We go through 12 crystals of space group Cm that contain sulfur one at a time, computing the formation energy with r2SCAN+rVV10 in the unnamed plane-wave code, until one lands within 0.060 eV/atom of -0.501 eV/atom. Each candidate comes with a known mean atomic mass, as follows:

```
candidate,mean atomic mass (u)
W3Te5S,135.73
Mo2Te3S,101.13
ZnBe3Te2SeS,57.33
In6TeSe3S2,93.13
ZnBe3TeSe2S,51.25
Sn3Pb3Te2SeS3,117.34
W4Te5S3,122.46
Hf4Se3S5,92.60
LaLuTa2S8,77.69
W2Te3S,130.42
Sc4Te2SeS3,61.02
LaScTa2S8,66.85
```

The choice follows a trend from earlier results: in crystals of space group Cm that contain sulfur, the mean atomic mass and formation energy mostly rise together, so a higher mean atomic mass points to a higher formation energy. LaScTa2S8 goes first, with a formation energy of -1.526 eV/atom. Since the value is too low, we try Sn3Pb3Te2SeS3, which has a higher mean atomic mass (117.34 u). Result: -0.506 eV/atom. This crystal is the one the search looks for, so it stops here.